Using VASP at the LAK level, we searched for the thickness of a film with (11-20) faces giving CdPbTeSe (P3m1) an electron affinity of 3.05 eV, within 0.02 eV. All structures were relaxed with PBEsol before these calculations. We can carry out calculations at 4.6, 6.9, 9.2 and 11.6 Å, and at no other settings.

We started at 9.2 Å, which gives 3.24 eV. That is too high, and one run does not show which way to go, so we tried 11.6 Å next, which gives 3.46 eV. This went in the wrong direction. Turning to the other side, the run at 6.9 Å gives 3.23 eV. The change was in the right direction but too small, so the next run is at 4.6 Å, giving 3.06 eV. That meets the tolerance, and the search finishes after four runs.